Calculations with PBE+D3(BJ) in VASP were used to find the biaxial strain in the (0001) plane at which the effective hole mass of WSeS (P-6m2) is 0.631 mₑ, within 0.006 mₑ. There are no runs outside -1, 0, +1 and +2 %, so intermediate settings cannot be checked.

I began at 0 % and got 0.715 mₑ.

Above the target, and one run cannot tell which way to move. At +1 %: 0.672 mₑ.

A straight line through the last two runs hits the target at about +2.0 %. The nearest available setting is +2 %, which gives 0.634 mₑ.

That is close enough to 0.631 mₑ to be within the tolerance, so no further runs are needed.

The full list of runs, in order of execution:

```json
[
  {"strain (%)": 0, "hole mass (mₑ)": 0.715},
  {"strain (%)": 1, "hole mass (mₑ)": 0.672},
  {"strain (%)": 2, "hole mass (mₑ)": 0.634}
]
```